**Screening films that contain oxygen by electron affinity**

Target: an electron affinity of 2.32 eV, within 0.10 eV. Candidates: 11 films that contain oxygen. Method: LDA in Quantum ESPRESSO, one calculation per candidate. The structures used here had been relaxed beforehand with a different method, PBE. Earlier calculations already give the band gap of each candidate:

| candidate | crystal structure | film | band gap (eV) |
|---|---|---|---|
| TaAlO4(110) | C2/m | 7.2 Å | 3.92 |
| In2O3(0001) | R-3c | 9.8 Å | 1.23 |
| LaYO3(11-20) | P3m1 | 7.6 Å | 2.89 |
| Al2O3(0001) | R-3c | 8.7 Å | 4.65 |
| ZrO2(010) | P2_1/c | 10.5 Å | 2.11 |
| ScAlO3(100) | C2/m | 10.6 Å | 2.75 |
| Zr5Se2O8(001) | – | 14 Å, Se at the surface | 1.60 |
| Ga2O3(0001) | R-3c | 9.1 Å | 2.55 |
| MgZn3Cd2O6(10-10) | – | 10 Å, Cd at the surface | 1.06 |
| LiNbO3(11-20) | R3c | 10.4 Å | 3.09 |
| SiO2(110) | C222_1 | 4.4 Å | 5.33 |

For films that contain oxygen, earlier data suggest the band gap and the electron affinity mostly move in opposite directions: a larger band gap usually means a smaller electron affinity. This steers the search.

The search opens with In2O3(0001), and the result is 5.57 eV. The result is above the target. Moving to a larger band gap, we try Al2O3(0001) (4.65 eV), which gives 2.26 eV. That is a match, which ends the search after two runs.